Calculations with PBE in ABINIT 10.8.3 are carried out at several values of the share of Sb replaced by As until the volume per atom of Al4Sb3P (P-43m) lies within 0.30 Å³ of 23.72 Å³. The available runs are limited to the settings 0, 33.3, 66.7 and 100 %.

The initial run is made at 0 % and gives 27.53 Å³.

At the extreme setting used first, the value was too high. This leaves only the settings on one side to be tried. The run at 66.7 % gives 24.34 Å³.

The last step went the right way but not far enough, so the next run is at 100 %, further on. It gives 22.81 Å³.

No available setting meets the target. Settings 66.7 % and 100 % are adjacent and bracket 23.72 Å³, yet both miss it by more than the tolerance. The nearer result, 24.34 Å³, comes from 66.7 %, and a straight line between the two results crosses the target at roughly 80 %.